### The maximum zone-centre phonon frequency without LO shift of SiGe (zinc blende) as a function of the biaxial strain in the (110) plane

We determine, through calculations with PET-MAD-S 1.6 in UPET 0.3.1, the biaxial strain in the (110) plane at which the maximum zone-centre phonon frequency without LO shift of SiGe (zinc blende) equals 408.2 cm⁻¹ within 1.0 cm⁻¹. Runs were possible at -1.6, -0.8, 0, +0.8 and +1.6 % and at no other settings, which limits the question to these points.

We begin at 0 %, which yields 412.1 cm⁻¹.
This is too high, and a single run does not show which way to go, so a second run is made at +0.8 %. It gives 407.7 cm⁻¹.
This lies within the tolerance, so the search ends here.